## Tuning the electron affinity of GeO2 (rutile) by thickness of a film with (100) faces

For GeO2 (rutile), the thickness of a film with (100) faces is sought at which the electron affinity equals 5.98 eV to within 0.01 eV. The calculations employ HSE06@PBE and were run in GPAW 26.7.0. Structural relaxation had been carried out in advance with PBEsol, and the resulting geometries were used as given. Calculations can be carried out only at the following settings: 6.6, 8.9, 11.1 and 13.3 Å.

The initial run was made at 8.9 Å and produced 5.87 eV.

The value falls short of the target, but from one run it cannot be told which way to go. A second calculation at 13.3 Å was carried out for this reason and yielded 5.99 eV.

The search is therefore complete, having required two runs in total.